Among 10 crystals that contain tellurium, one with a volume per atom of 34.261 Å³ is wanted. Results within 0.600 Å³ count as a match. The volume per atom comes from SevenNet-l3i5 calculations in SevenNet, done for one candidate after another. The mean atomic mass is already known for every candidate. It is listed in the table below.

| candidate | structure | mean atomic mass (u) |
|---|---|---|
| AlGaIn2Te3Se | Immm | 98.5 |
| Zn5TeSe3S | Imm2 | 72.3 |
| Zn3Cd2Te3Se2 | Cm | 96.2 |
| MgAg2GeTe4 | I-42m | 102.9 |
| MgZnHg2Te4 | I-4 | 125.2 |
| SnPbTe2 | R-3m | 145.3 |
| Mg6WTeO12 | R-3 | 32.5 |
| CrFeTe2 | Pmma | 90.8 |
| Ge2Sb2Te5 | Cm | 114.1 |
| ZnHg2Te2Se | I-4m2 | 133.5 |

Among crystals that contain tellurium, a higher mean atomic mass mostly goes with a larger volume per atom. This is known from earlier results. It helps us choose the next candidate.

The first crystal to be calculated is MgAg2GeTe4. It gives 33.006 Å³.

The result falls short of the target. The next crystal needs a higher mean atomic mass. Ge2Sb2Te5 fits this with 114.1 u. Its result is 32.239 Å³.

The rule of thumb did not work for Ge2Sb2Te5. Its result moved away from the target. Clearly, the mean atomic mass is not the only factor. The search goes on. Since the value is too low, the search moves to a higher mean atomic mass. The next candidate is MgZnHg2Te4, with 125.2 u. It gives 34.405 Å³.

The result lies within the tolerance. This crystal is the answer, found after three runs.